Finding the pressure that gives LuAlO3 (C2/m) a chosen lattice parameter c

Calculations with PBE in VASP are used to answer one question: at which pressure does LuAlO3 (C2/m) reach a lattice parameter c of 6.81 Å, within 0.01 Å? Only a fixed set of settings can be run: 0, 2, 4 and 6 GPa.

The search begins at 2 GPa, and this run gives 6.77 Å. Here the result is too low. Since pressure usually shortens the lattice parameters, we can tell where to look rather than guess. The next run uses 0 GPa, and it yields 6.82 Å. The run at 0 GPa gives 6.82 Å, which is close enough to 6.81 Å. The search ends after two runs.